The question here is which biaxial strain in the (001) plane brings the minimum optical phonon frequency of SnO2 (rutile) to 78.45 cm⁻¹ within 2.00 cm⁻¹. It is answered with PBEsol calculations in Quantum ESPRESSO 7.5. At settings other than -3, -2, -1 and 0 %, no runs could be done.

Starting at 0 % gives a value of 102.10 cm⁻¹. With the first run at the limit of the range and its value too high, only the settings on the far side were left to try. -2 % came next and gave 79.00 cm⁻¹. This meets the target within the tolerance, which ended the search.